### A worked example: setting the volume per atom of Nb2O5 (Cmmm) through the strain along [100] under uniaxial stress

This section shows how the strain along [100] under uniaxial stress needed for a volume per atom of 14.11 Å³ in Nb2O5 (Cmmm) can be found by calculation. We accept a deviation of 0.01 Å³ and use PBE in CP2K. In the present case, a calculation can be run at -0.8, 0, +0.8 and +1.6 % only.

To begin with, we try -0.8 %, and the result is 14.07 Å³.

The current value is too low. From physics we expect the following: stretching a crystal usually gives it more volume. Following this, we continue with 0 % and obtain 14.11 Å³. With this result the target is met within the tolerance. In total the search required two runs.